Finding the biaxial strain in the (001) plane that gives Si2GeC (I-42d) a chosen minimum direct gap

We want to find the biaxial strain in the (001) plane at which Si2GeC (I-42d) has a minimum direct gap of 0.45 eV, within 0.02 eV. To find it, we use calculations with r2SCAN, carried out in GPAW 26.7.0. Calculations are available only at the following settings: -1, 0, +1 and +2 %.

We start at 0 % and obtain 0.76 eV. This lies above the target. To learn which way the value moves, we add a run at +2 %, and it gives 0.45 eV. With this, the target of 0.45 eV is met within the tolerance, and the search is complete.